Task: find the pressure at which SrAl2Si2 (P-3m1) has a volume per atom of 22.28 Å³ (tolerance 0.09 Å³). Method: PBE, in GPAW. Restriction: the setting is limited to 0, 1.5, 3 and 6 GPa.

First run, at 3 GPa: 21.81 Å³. It is known that pressure lowers the volume per atom. With the value too low, the search moves to 0 GPa, which gives 22.85 Å³.

Estimate (straight line, last two runs): 1.6 GPa. Available setting closest to it: 1.5 GPa, with 22.30 Å³. That meets the target: 1.5 GPa, with 22.30 Å³, after three runs.